Here is our question. Which of 9 single layers has an ionisation energy of 5.5 eV, within 0.1 eV? We calculate the ionisation energy for one candidate at a time, using PBEsol in GPAW with local orbitals. Before these calculations, the structures were relaxed. The method used for that step was r2SCAN. The next table shows one known value per candidate. It is the band gap, taken from earlier calculations.

\begin{tabular}{lr}
\hline
candidate & band gap (eV) \\
\hline
Zr2Se3S & 0.7 \\
GaBi2SbTe6 & 0.4 \\
Mo2SeS3 & 1.5 \\
Bi2Te3 & 1.0 \\
Mg2Br3Cl & 3.5 \\
Bi2Se3 & 1.1 \\
BiSb3Te3Se3 & 0.5 \\
W2SeS3 & 1.7 \\
Bi2S3 & 1.4 \\
\hline
\end{tabular}

The band gap is a good guide here. For single layers, earlier results show that a larger band gap mostly means a higher ionisation energy. We choose candidates with this in mind. First we calculate Bi2Te3. The result is 5.1 eV. The result is below what we want. We turn to W2SeS3, which has a larger band gap of 1.7 eV. Its calculation gives 5.6 eV. This crystal is the one we wanted. The search ends after two runs.